Search for In2TeS (R-3m): at what pressure is the lattice parameter c equal to 20.89 Å, within 0.01 Å? Each run is a SevenNet-0 calculation in SevenNet 0.13.0. Runs are available only at 0, 0.5, 1 and 1.5 GPa.

First run: 1 GPa, giving 20.96 Å. The value is too high, and pressure usually shortens the lattice parameters. So 1.5 GPa comes next. It gives 20.89 Å. This meets the target of 20.89 Å. No further runs.